The band gap of SiGe5N8 (I-4) should come to 1.999 eV (tolerance 0.009 eV). The biaxial strain in the (001) plane is varied, and each setting is calculated with PBEsol in GPAW. Runs can be done only at -0.5, 0, +0.5 and +1 %.

Run 1, at 0 %, yields 2.125 eV.
Since the value is too high and the trend is unknown, a test run follows at +0.5 %: 2.065 eV.
The last two runs, joined by a straight line, put the target near +1.05 %. Next is +1 %, the nearest available, with 2.003 eV.
That is within the tolerance of the target, so the search stops here.

All runs described above are listed below in the order they were made.

| strain (%) | band gap (eV) |
|---|---|
| 0 | 2.125 |
| 0.5 | 2.065 |
| 1 | 2.003 |